Our aim was to locate the pressure at which ZnO (zinc blende) has a longitudinal speed of sound of 5.964 km/s, allowing a deviation of 0.010 km/s, and we did this through a series of PBEsol calculations in Quantum ESPRESSO 7.5. The set of settings we were able to run comprises 0, 3, 6, 9 and 12 GPa and nothing else.

The search opened with a run at 0 GPa, which gave 5.886 km/s. After the first run, made at an extreme of the range, came out too low, the direction of the search was fixed, and the following run at 3 GPa produced 5.970 km/s.

The result matches the target of 5.964 km/s within the tolerance, and with two runs made the search was finished. The runs suggest, by interpolation, that the precise value of 5.964 km/s would be obtained at around 2.79 GPa.